This search looks for the biaxial strain in the (0001) plane at which HfTi2Mo3N6 (P3m1) has an in-plane stress of 4.2 GPa, within 1.0 GPa. Each run uses PBEsol in VASP. Runs are available only at -1.6, -0.8, +0.8 and +1.6 %.

Run one is at +1.6 % and gives 8.8 GPa. So far the result is too high. Because more stretching needs more tensile stress, the search moved to -0.8 %. That run gave -5.0 GPa.

A straight line through the last two results meets the target near +0.80 %. The run at +0.8 % gives 4.6 GPa. The search finished after three runs. The last result is within the tolerance.

The runs are summarized in the table below. They appear in the order in which they were carried out.

| strain (%) | in-plane stress (GPa) |
|---|---|
| 1.6 | 8.8 |
| -0.8 | -5.0 |
| 0.8 | 4.6 |